A screen of crystals of space group C2/c for a chosen mean nearest-neighbour distance

We search 11 crystals of space group C2/c for one with a mean nearest-neighbour distance of 2.035 Å to within 0.030 Å, running PBEsol calculations in the unnamed code one candidate at a time. Here are the candidates together with their known mean atomic mass.

| candidate | mean atomic mass (u) |
|---|---|
| KAgGeO3 | 44.6 |
| LiMn2O3 | 27.5 |
| Pb3TeSe2 | 151.2 |
| Mn5B2 | 42.3 |
| Sc3GaN4 | 32.6 |
| LaNbSe4 | 91.3 |
| NaLiNb2O6 | 31.2 |
| SbO2 | 51.3 |
| SbS2 | 62.0 |
| Ca2In2O5 | 43.3 |
| SbSe2 | 93.2 |

Earlier results give us a hint for crystals of space group C2/c. Those whose mean atomic mass is higher mostly have a mean nearest-neighbour distance that is larger, so we pick candidates with that in mind. The search begins with SbS2, which gives 2.519 Å. Since the result is above the target, we pick a crystal with a lower mean atomic mass, namely LiMn2O3 (27.5 u). It gives 1.989 Å. Drawing a straight line through the two latest results suggests a mean atomic mass of about 30.5 u. The closest remaining candidate is NaLiNb2O6 (31.2 u), which gives 1.958 Å. Against expectation, NaLiNb2O6 ends up further from the target. The mean atomic mass is only part of the picture, and the search continues. With the result below the target, the next choice is Mn5B2, which has a higher mean atomic mass of 42.3 u. Its result is 2.038 Å. This is close enough, so the search ends with this crystal after four runs.